This page tracks a search among 13 crystals of space group P1 that contain phosphorus. The goal is an effective hole mass of 0.277 mₑ, give or take 0.006 mₑ. Candidates are calculated one by one with PBEsol in VASP 6.6.1. Earlier calculations cover the band gap of each candidate. The values are collected in this table.

\begin{tabular}{lr}
\hline
candidate & band gap (eV) \\
\hline
Al4GaAs2P3 & 1.4 \\
Al2GaAs2P & 1.3 \\
Al12BiSb2As3P6 & 0.5 \\
Al3Ga2InAs3P3 & 1.1 \\
GaInP2N4O2 & 3.0 \\
Al3GaIn8P12 & 1.1 \\
Al3Ga2InAs2P4 & 1.3 \\
AlGa4InAs3P3 & 0.9 \\
Al2GaIn3As4P2 & 0.7 \\
Al3GaIn4As4P4 & 0.9 \\
AlGa7In4As6P6 & 0.3 \\
Cd4Si3GeAs4P4 & 0.9 \\
Al2Ga4AsP5 & 1.4 \\
\hline
\end{tabular}

In earlier results for crystals of space group P1 that contain phosphorus, candidates whose band gap is larger mostly have an effective hole mass that is larger. We rely on this when choosing. The first candidate is Al2GaIn3As4P2. Its effective hole mass comes out as 0.133 mₑ. The value falls short. AlGa4InAs3P3 has a larger band gap, namely 0.9 eV. We calculate it and get 0.144 mₑ. Too low. We move to a larger band gap and try Al3Ga2InAs3P3 (1.1 eV). The result is 0.204 mₑ. This is too low. So we pick a crystal with a larger band gap: Al2GaAs2P, at 1.3 eV. It gives 0.221 mₑ. Below target. The next choice is Al4GaAs2P3, with a larger band gap of 1.4 eV. Its result is 0.277 mₑ. This crystal matches the target within the tolerance. The search is done.